At which strain along [010] under uniaxial stress does the transverse strain of Li4Nb3Mn3Te2O16 (Cm) come to -0.37 %, within 0.07 %? We find out with PBE in the unnamed plane-wave code. We can run the calculation only at -2.4, -1.2, +1.2 and +2.4 %.

The search starts at -2.4 %, with a result of 0.73 %. Here a crystal that is stretched in one direction usually shrinks across it. Our result is too high, so +1.2 % is the sensible next step. It yields -0.37 %. This meets the target of -0.37 %. The search ends.